Using PET-OMAD-S in UPET 0.3.1, we calculate the volume per atom of 15 crystals of space group Pm one by one until a value of 13.4 Å³, within 0.7 Å³, turns up.

Here are the candidates with their known mean atomic masses:

| candidate | mean atomic mass (u) |
|---|---|
| GaIn3As3N | 81.62 |
| Mg5Zn5Ag2 | 55.35 |
| Co2Pt2Si3Ge | 83.11 |
| Mg3ZnGe4Te12 | 98.00 |
| SiGe2Sn4Pb | 106.92 |
| GaIn5Sb6 | 114.53 |
| Ta3Nb3C4N2 | 74.80 |
| TaNbV2O10 | 38.27 |
| Pt3WSi4 | 110.18 |
| ZrHfPd2Si4 | 74.36 |
| GaInAs2 | 83.60 |
| Cd4Te3S | 108.06 |
| Zn2Hg4Te3SeS2 | 121.58 |
| Zn3PbTeSe2S | 90.12 |
| Lu2CuAgS4 | 81.20 |

For crystals of space group Pm, earlier results show that the volume per atom is mostly larger where the mean atomic mass is higher. We let this guide the search. We start with Zn3PbTeSe2S. Its volume per atom comes out as 26.1 Å³. That result is too high, so a crystal with a lower mean atomic mass comes next: Mg5Zn5Ag2, whose mean atomic mass is 55.35 u. It gives 17.5 Å³. The linear estimate from the last two results points to a mean atomic mass near 38.77 u. The nearest remaining crystal is TaNbV2O10 (38.27 u), which gives 12.9 Å³. That matches the target within the tolerance. This crystal is the one we were looking for.